Calculations with LDA, carried out in CP2K 2026.2, are used to find the share of As replaced by N at which BAs (zinc blende) has a lattice parameter a of 3.93 Å, to within 0.06 Å. At settings other than 0, 25, 50, 75 and 100 %, no runs could be done.

Starting at 100 %, one obtains 3.58 Å. The first run was made at one end of the available range of settings, and its value was too low. Only settings on one side therefore remain, and the next run, at 50 %, gives 4.19 Å. A straight line through the last two runs reaches the target at about 71 %. The nearest available setting is 75 %, which gives 3.91 Å. This lies within the tolerance, and the search ends after three runs.